### Sn2CO2 (I-4m2): matching a target band gap by adjusting the pressure

Our aim is a band gap of 0.75 eV for Sn2CO2 (I-4m2), within 0.01 eV. The setting to vary is the pressure, and each run is an rSCAN calculation in VASP. The geometries used here come from an earlier relaxation with PBEsol. Runs can be done at 0, 1.5, 3 and 6 GPa, but not at any setting in between or beyond.

We start at 0 GPa and get 0.64 eV.

Starting at one end of the range gave a value below what we want. From here the search can only go one way, so we try 3 GPa. The result is 0.76 eV.

This result is close enough, so no further runs are needed.

Exactly 0.75 eV would correspond to about 2.75 GPa, interpolating between the runs.